The search covers 13 crystals that contain barium for a longitudinal speed of sound of 7.105 km/s, within 0.100 km/s. Each candidate is run separately with PET-OMat-S in UPET. Each candidate's mean atomic mass is known beforehand and listed below.

| candidate | mean atomic mass (u) |
|---|---|
| BaSrMgReO6 (F-43m) | 53.15 |
| BaMnBiP (I4/mmm) | 108.06 |
| Ba2AlSb (Amm2) | 105.85 |
| BaTiGa4 (P6/mmm) | 77.35 |
| Ba2CuAuAs2 (P-6m2) | 114.17 |
| BaGa4Cu3 (P4/mmm) | 75.86 |
| BaZrGa2O6 (P4/mmm) | 46.40 |
| Ba4Zn2Bi2AsP (Cm) | 120.39 |
| BaTiO3 (cubic perovskite) | 46.64 |
| BaFe2PbO6 (P4/mmm) | 55.22 |
| Ba2MnO3 (C2/c) | 62.93 |
| BaCaWMoO8 (I-4) | 48.77 |
| Ba2TiSnO6 (P4mm) | 53.72 |

Among crystals that contain barium, those whose mean atomic mass is higher have mostly shown a lower longitudinal speed of sound in earlier results. The search uses this as a guide.

Starting with BaTiGa4, the calculated longitudinal speed of sound is 3.893 km/s. The result is too low. Next comes BaTiO3, whose mean atomic mass is lower (46.64 u). It gives 7.114 km/s. With this result the search has found its crystal, after two runs.